Among 12 crystals that contain tin, we look for one with a band gap of 1.299 eV, to within 0.100 eV. Calculations use r2SCAN in VASP, one candidate per run. Here are the candidates with their known mean atomic masses:

```
candidate	mean atomic mass (u)
SrMnSn2 (I4/mmm)	95
Zn2Cu2SiSn3P8 (C2)	56
SnPbSO2 (P4/mmm)	78
MgCd2SnS4 (P3m1)	62
In3Au2Sn (R3m)	143
Zn3SnO4 (Cm)	47
Hg3SnTe2S2 (P4/mmm)	130
Sr3Zr2SnO9 (P4/mmm)	47
SiGeSnTe6 (Cc)	109
CdSn3S4 (R-3m)	75
Sr3Ti2SnO9 (P4/mmm)	41
Si2GeSnO8 (Imm2)	31
```

The choice is guided by earlier results for crystals that contain tin, where a higher mean atomic mass mostly went along with a smaller band gap.

We start with Sr3Zr2SnO9. Its band gap comes out as 3.683 eV. The value is above the target. A higher mean atomic mass is therefore sought, and SiGeSnTe6 (109 u) is calculated next, giving 0.529 eV. The linear estimate from the last two results points to a mean atomic mass near 94 u. The nearest remaining crystal is SrMnSn2 (95 u), which gives 0.000 eV. The rule of thumb fails for SrMnSn2, whose result moved away from the target. The mean atomic mass alone does not settle it, so we keep going. Because the result is too low, MgCd2SnS4 is calculated next. Its mean atomic mass of 62 u is lower, and it yields 1.272 eV. The value is within the tolerance, so the search ends with this crystal after four runs.